We want the strain along [001] under uniaxial stress at which the uniaxial stress of Cs2MnS2 (Ibam) reaches -0.9 GPa, within 0.1 GPa, and we find it with PBE calculations in Quantum ESPRESSO. The runs are limited to -2, -1, +1 and +2 %, and nothing in between.

Our first try is at +1 %, and it comes out at 0.4 GPa. Right now we are too high. Here the physics helps: more stretching needs more tensile stress. That points us to -1 %, which gives -0.4 GPa. A straight line through our last two results says about -2.2 %. We pick -2 %, the setting nearest to it, and get -0.8 GPa. We are within the tolerance now, so we can stop. In total it takes three runs.

This table collects the runs described above, in the order we did them.

```
strain (%)  uniaxial stress (GPa)
1                             0.4
-1                           -0.4
-2                           -0.8
```